## A scan over the biaxial strain in the (11-20) plane to reach a wanted band gap for ZnS (wurtzite)

This search asks which biaxial strain in the (11-20) plane gives ZnS (wurtzite) a band gap of 2.24 eV, within 0.01 eV. The calculations are done with PBEsol in Quantum ESPRESSO. Runs can be done at -3, -2, -1 and 0 %, but not at any setting in between or beyond.

The search begins at 0 %, with a result of 2.16 eV. The first run used the setting at one end of the range, and its value came out too low. That leaves only settings on one side, so the next run uses −2 %. It gives 2.22 eV.

Drawing a straight line through the last two points puts the target near −2.7 %, so we run at −3 %, the closest setting available, and get 2.25 eV. This lies within the tolerance, and we stop here after three runs.